Searching crystals that contain palladium for a wanted maximum zone-centre phonon frequency without LO shift

The question was which of these 13 crystals that contain palladium has a maximum zone-centre phonon frequency without LO shift of 398.9 cm⁻¹, give or take 10.0 cm⁻¹. I ran the candidates one by one with PBEsol in the unnamed plane-wave code.

The table lists the bulk modulus of every candidate. These values come from earlier calculations.

| candidate | structure | bulk modulus (GPa) |
|---|---|---|
| ZrPd7As2 | I4/mmm | 171.2 |
| ThPdSn | half-Heusler | 109.2 |
| InAuPd2 | P-3m1 | 145.6 |
| CaPdBN | P4/nmm | 133.1 |
| Ti2TaPd3Ge3 | Amm2 | 181.9 |
| In2Ni3Pd | P-6m2 | 135.3 |
| ZrPdSi | P-62m | 174.5 |
| La2CuPd | P4/mmm | 65.7 |
| CuPdSn2 | P-3m1 | 106.2 |
| InCuPd2 | P-6m2 | 138.2 |
| NiPd2Si6 | I4/mmm | 145.6 |
| PdPtSi2 | P2_1/m | 182.9 |
| PdRuSi2 | P4/mmm | 217.8 |

Earlier results help here. For crystals that contain palladium, those with a higher bulk modulus mostly show a higher maximum zone-centre phonon frequency without LO shift. So the bulk modulus guides the search.

1. NiPd2Si6 came first, with a result of 354.9 cm⁻¹.
2. That falls short. A crystal with a higher bulk modulus should help, so I ran ZrPdSi, whose bulk modulus is 174.5 GPa. It gave 363.5 cm⁻¹.
3. The value was too low, so the next candidate needed a higher bulk modulus. Ti2TaPd3Ge3 has 181.9 GPa. Its result was 275.7 cm⁻¹.
4. The result for Ti2TaPd3Ge3 moved away from the target, against the rule of thumb. So bulk modulus isn't all that counts. I carried on with the search. Since the result is too low, we choose PdPtSi2, whose bulk modulus of 182.9 GPa is higher. The calculation gives 394.4 cm⁻¹.

That matches 398.9 cm⁻¹ within the tolerance. This is the one. It took four runs.